The aim is to find the biaxial strain in the (001) plane at which the volume per atom of Ca4Sb2O (I4/mmm) comes to 25.9 Å³, within 0.1 Å³, using CHGNet 0.3.0 calculations in the chgnet package. Calculations can be carried out only at the following settings: -0.8, 0, +0.8 and +1.6 %.

Starting at 0 %, the result is 25.6 Å³. At this stage the value is too low. Given that stretching a crystal usually gives it more volume, +1.6 % is the setting to try next, and it gives 26.1 Å³. Next, a linear estimate through the last two runs gives about +0.96 %, so the run is made at +0.8 %, the nearest available. It gives 25.9 Å³. Here the result falls within the tolerance, which concludes the search.

All runs described above are listed below in the order in which they were made.

| strain (%) | volume per atom (Å³) |
|---|---|
| 0 | 25.6 |
| 1.6 | 26.1 |
| 0.8 | 25.9 |